The question is at which thickness of a hydrogen-capped film with (110) faces the ionisation energy of C (diamond) reaches 3.127 eV, within 0.030 eV. I answered it with RPBE calculations in Quantum ESPRESSO. The atomic positions and cells were relaxed with PBEsol first, and the calculations here were run on those structures. Only 3.8, 5, 6.3 and 7.5 Å are available as settings for the runs, so intermediate values can't be checked directly.

First run: 3.8 Å, giving 3.792 eV.

Since the first run used an extreme setting and its value was too high, the search can only move one way from there. The next run, with 6.3 Å, gave 3.250 eV.

The value moved towards the target without reaching it, so 7.5 Å, further along, is next. It comes out at 3.138 eV.

That's within the tolerance, so the search is done.